# Selection of point defects in crystals that contain niobium with a given defect formation energy

The aim is to find, among 12 point defects in crystals that contain niobium, one with a defect formation energy of 2.485 eV within 0.200 eV. Candidates are calculated one after the other with PBEsol in VASP. The outward shift of the neighbours of each candidate, known from earlier calculations, is listed below.

| candidate | crystal structure | defect | mean outward shift of neighbours (Å) |
|---|---|---|---|
| NbV3O8 | Cmmm | V vacancy (site 2 of 2), cell of 23 atoms | 0.166 |
| Ba3HfNb2O9 | P4/mmm | Ba vacancy (site 2 of 2), cell of 29 atoms | 0.030 |
| NaLiTaNbO6 | R3 | Li vacancy, cell of 39 atoms | 0.091 |
| Ti2TaNbSi8 | Cm | Si vacancy (site 2 of 6), cell of 23 atoms | −0.074 |
| TiNbO4 | Pmma | Ti-on-Nb antisite, cell of 24 atoms | −0.019 |
| HfNbN2 | P-6m2 | N vacancy, cell of 35 atoms | 0.004 |
| HfTaNb2N4 | P3m1 | Ta-on-Hf antisite, cell of 32 atoms | −0.022 |
| ZrNbCN | P3m1 | Nb vacancy, cell of 35 atoms | 0.094 |
| Li2TaNbO6 | R3 | Nb-on-Li antisite (site 1 of 2), cell of 40 atoms | −0.008 |
| Ta3Nb | Fm-3m | Ta vacancy (next to 8 Ta), cell of 31 atoms | −0.133 |
| TaNb5N6 | Pmm2 | N vacancy (site 1 of 4), cell of 23 atoms | 0.014 |
| NbCr2MoN2 | P4mm | N vacancy (next to 1 Cr, 4 Mo and 1 Nb), cell of 23 atoms | −0.122 |

Since earlier results for point defects in crystals that contain niobium mostly pair a larger outward shift of the neighbours with a higher defect formation energy, the candidates are chosen accordingly. We start with the Ti-on-Nb antisite in TiNbO4, which gives −2.105 eV. The value is too low, so we turn to the V vacancy in NbV3O8, whose outward shift of the neighbours is larger at 0.166 Å. Its result is 4.598 eV. From a straight line through the two latest results, the target corresponds to an outward shift of the neighbours of roughly 0.108 Å. Among the remaining crystals, the Nb vacancy in ZrNbCN (0.094 Å) is closest. Its result is 6.051 eV. Contrary to the rule of thumb, the Nb vacancy in ZrNbCN lies further from the target. The outward shift of the neighbours alone does not decide the result, and the search goes on. Being above the target, this calls for a smaller outward shift of the neighbours. The N vacancy in HfNbN2, at 0.004 Å, gives 3.265 eV. The result exceeds the target. The next candidate therefore has a smaller outward shift of the neighbours: the Nb-on-Li antisite in Li2TaNbO6 (−0.008 Å), which gives 2.348 eV. This crystal satisfies the tolerance and is the one looked for, and the search concludes after five runs.